**Finding the biaxial strain in the (11-20) plane at which Mg2ZnCdO4 (P3m1) reaches the wanted strain normal to the plane**

The task is to find the biaxial strain in the (11-20) plane giving Mg2ZnCdO4 (P3m1) a strain normal to the plane of -1.16 %, to within 0.20 %. Runs are done with PET-OMat-S in UPET 0.3.1. The available settings are limited to -2, -1, +1 and +2 %.

We start at -1 % and obtain 1.03 %. So far the result is too high, and a crystal that is stretched in a plane usually gets thinner across it. The search therefore moves to +1 %, giving -1.02 %. The result meets the target of -1.16 % within tolerance, and the search is complete.